At which strain along [100] under uniaxial stress does the mean nearest-neighbour distance of B2SbAs (Cm) reach 2.1280 Å, within 0.0006 Å? This is answered here by calculations with HSE06 in VASP. Calculations are available only at the following settings: 0, +1, +2 and +3 %.

We begin at 0 %, where the calculation gives 2.1170 Å. Because stretching a crystal usually moves its atoms apart, a result that is too low tells us which side to search on. The next run uses +2 % and gives 2.1246 Å. From the last two runs, a linear estimate places the target at roughly +2.9 %. The next run is at +3 %, the closest available setting, and yields 2.1280 Å. Since this lies within the tolerance, the search is finished.